## Searching crystals that contain indium for a target minimum direct gap

We want to find, among 14 crystals that contain indium, one with a minimum direct gap of 3.01 eV give or take 0.10 eV. Each candidate is calculated in turn using VASP with SCAN. We started from structures that had been relaxed with PBE. For every candidate the mean atomic mass is known in advance, as shown here.

```
candidate,structure,mean atomic mass (u)
AlIn3AsP3,Pm,67
ScAl2InO6,R3,31
Al2InAs3,Imm2,66
Al5Ga2InN8,P-42m,31
Sc2GaInCd2O8,C2/m,45
Sc2InN3,Immm,41
Zn3GaInO6,R3m,43
GaIn3N4,P6_3mc,59
GaInP2,R3m,62
GaIn3BN5,R3m,50
In2SiGeO7,Cm,40
GaInO3,P6_3/mmc,47
ScInO3,R32,42
AlInO3,P6_3/mmc,38
```

Earlier results for crystals that contain indium show that those with a higher mean atomic mass mostly have a smaller minimum direct gap. This guides which candidate to try next.

We start with Sc2GaInCd2O8, which gives 2.31 eV.

Since we fell short, the next choice is AlInO3, with a lower mean atomic mass of 38 u. Its result is 2.99 eV.

That matches 3.01 eV within the tolerance, so this crystal is the one, found after two runs.